**Screening crystals that contain zinc by effective hole mass**

Which of these 14 crystals that contain zinc reaches an effective hole mass of 2.840 mₑ? A miss of up to 0.040 mₑ is allowed. We compute the effective hole mass of one candidate after another, using AM05 in SIESTA. Earlier calculations give the band gap of each candidate. They are listed below.

| candidate | band gap (eV) |
|---|---|
| Mg3ZnTe3Se (R3m) | 1.9 |
| MgZnSe2 (P6_3mc) | 1.7 |
| Zn3Sn2O5 (Imm2) | 1.6 |
| Mg3Zn3Te5Se (P31m) | 1.3 |
| MgZn4Se2S3 (R3m) | 1.7 |
| ZnCd3Te3Se (Amm2) | 0.7 |
| Mg4ZnHgO6 (P-3m1) | 1.3 |
| Zn2HgS3 (P3m1) | 0.8 |
| Zn5CdTe6 (P31m) | 1.2 |
| NbVZnCdO7 (P1) | 2.7 |
| Zn3CdO4 (P-43m) | 0.5 |
| Mg3ZnSe4 (P-43m) | 2.3 |
| Zn6Se5S (P3m1) | 1.6 |
| Mg3Zn3TeSe5 (P31m) | 1.9 |

For crystals that contain zinc, earlier results link band gap and effective hole mass. Where the band gap is larger, the effective hole mass is mostly larger too. That steers the search.

1. Our first choice is Zn3CdO4. The calculation gives 0.288 mₑ.
2. A larger band gap should bring the value up. So we try NbVZnCdO7, at 2.7 eV. The result is 2.829 mₑ.

This is the crystal we were looking for.